For 14 crystals that contain barium, the question is which one has a heat capacity at 300 K of 24.94 J/(K·mol of atoms), give or take 0.20 J/(K·mol of atoms). The heat capacity at 300 K of each candidate is calculated in turn with PET-OMAD-S in UPET. Known values of mean atomic mass for all candidates are listed here.

| candidate | mean atomic mass (u) |
|---|---|
| Ba2HfO4 (I4/mmm) | 73.9 |
| BaO (P6_3/mmc) | 76.7 |
| BaAl4 (Fmmm) | 49.1 |
| BaMg2As2 (P-3m1) | 67.2 |
| Ba2Mg4Bi3As (Cm) | 107.4 |
| BaRh2P2 (I4/mmm) | 81.0 |
| BaAgAs (P6_3/mmc) | 106.7 |
| BaZn (CsCl type) | 101.4 |
| Ba2TeS (P4/mmm) | 108.6 |
| BaFe2As2 (I4/mmm) | 79.8 |
| Ba2Si (Pnma) | 100.9 |
| BaSr2Al3Si3H3 (R3) | 40.1 |
| BaS3 (P-42_1m) | 58.4 |
| BaMoO4 (I4_1/a) | 49.5 |

Earlier results for crystals that contain barium show that those with a higher mean atomic mass mostly have a higher heat capacity at 300 K. This guides the choice of candidates.

1. A first calculation for BaS3 yields a heat capacity at 300 K of 23.58 J/(K·mol of atoms).
2. That is too low, so a crystal with a higher mean atomic mass comes next: Ba2HfO4, with 73.9 u. It gives 21.94 J/(K·mol of atoms).
3. This does not fit the rule of thumb: the result for Ba2HfO4 is further from the target, showing that mean atomic mass alone does not settle it. The search continues. With the result too low, Ba2TeS follows, having a higher mean atomic mass of 108.6 u. It gives 25.56 J/(K·mol of atoms).
4. The last two results, joined by a straight line, point to a mean atomic mass near 102.7 u. Next is BaZn, whose mean atomic mass of 101.4 u is the closest remaining. The result is 25.31 J/(K·mol of atoms).
5. Too high. The search turns to Ba2Si, whose mean atomic mass of 100.9 u is lower, and finds 24.77 J/(K·mol of atoms).

With this result, the search has found its crystal.